**Searching crystals that contain carbon for a target elastic constant C11**

Our task is to find, among 10 crystals that contain carbon, a crystal with an elastic constant C11 of 136.5 GPa, within 20.0 GPa. Each candidate gets its own PBE calculation in VASP. Earlier calculations tell us the formation energy of all the candidates. Let us write them down.

| candidate | structure | formation energy (eV/atom) |
|---|---|---|
| Nb2MoCN2 | P-6m2 | -0.66 |
| GeSn4C3 | P-43m | 0.79 |
| Co3PbC | Pm-3m | 0.24 |
| MoC | WC type | -0.19 |
| K2PtC2 | P-3m1 | -0.16 |
| SnC3 | P-4m2 | 1.45 |
| Mn3AlC | Pm-3m | -0.24 |
| Nb2CN | P4/mmm | -0.82 |
| ScRu3C | Pm-3m | -0.30 |
| TaC | zinc blende | -0.13 |

For crystals that contain carbon, earlier results tell us something useful: when the formation energy is higher, the elastic constant C11 is mostly lower. So we let the formation energy steer the search. We begin with Nb2CN and get 525.9 GPa. Since we're above the target, we try GeSn4C3, with its higher formation energy of 0.79 eV/atom. It gives 142.6 GPa. That is the one we want, so we stop the search after two runs.